## Screening of crystals with the half-Heusler structure for a target maximum zone-centre phonon frequency without LO shift

Among 15 crystals with the half-Heusler structure, which one reaches a maximum zone-centre phonon frequency without LO shift of 164.8 cm⁻¹ within 8.0 cm⁻¹? SevenNet-0 calculations in SevenNet 0.13.0 test one candidate at a time.

For each candidate, the mean atomic mass is already available:

```json
[
  {"candidate": "AlCoNi", "mean atomic mass (u)": 48},
  {"candidate": "LiMgBi", "mean atomic mass (u)": 80},
  {"candidate": "YHF", "mean atomic mass (u)": 36},
  {"candidate": "HfAgSn", "mean atomic mass (u)": 135},
  {"candidate": "VNiSi", "mean atomic mass (u)": 46},
  {"candidate": "LuHgSn", "mean atomic mass (u)": 165},
  {"candidate": "AlCuRh", "mean atomic mass (u)": 64},
  {"candidate": "MgHgBi", "mean atomic mass (u)": 145},
  {"candidate": "YRuBi", "mean atomic mass (u)": 133},
  {"candidate": "PdPtSi", "mean atomic mass (u)": 110},
  {"candidate": "TaNiSi", "mean atomic mass (u)": 89},
  {"candidate": "AgHgO", "mean atomic mass (u)": 108},
  {"candidate": "ScPtSb", "mean atomic mass (u)": 121},
  {"candidate": "AlCuAu", "mean atomic mass (u)": 96},
  {"candidate": "CeSeO", "mean atomic mass (u)": 78}
]
```

Earlier results for crystals with the half-Heusler structure show that those with a higher mean atomic mass mostly have a lower maximum zone-centre phonon frequency without LO shift. This guides the choice among the candidates. The first candidate is LiMgBi, with a maximum zone-centre phonon frequency without LO shift of 313.3 cm⁻¹. Since the value lies above the target, YRuBi is chosen next for its higher mean atomic mass of 133 u. It yields 136.4 cm⁻¹. A straight line through the last two results puts the target at a mean atomic mass of about 124 u. Of the crystals left, ScPtSb comes nearest (121 u) and gives 163.9 cm⁻¹. Its result meets the target of 164.8 cm⁻¹ within the tolerance, and the search among the crystals ends.